Determination of the pressure at which Ni (bcc) attains a target volume per atom

We searched for the pressure that brought the volume per atom of Ni (bcc) to 10.190 Å³, within 0.020 Å³, using PET-MAD-S 1.6 calculations performed with UPET. The grid of settings comprised 0, 2.5, 5 and 10 GPa only.

The initial setting was 0 GPa, giving 10.420 Å³.

The result was too high. It is known that pressure lowers the volume per atom. The search therefore moved to 5 GPa, and this run gave 10.190 Å³. This lay close enough to the target of 10.190 Å³, and the search stopped after two runs.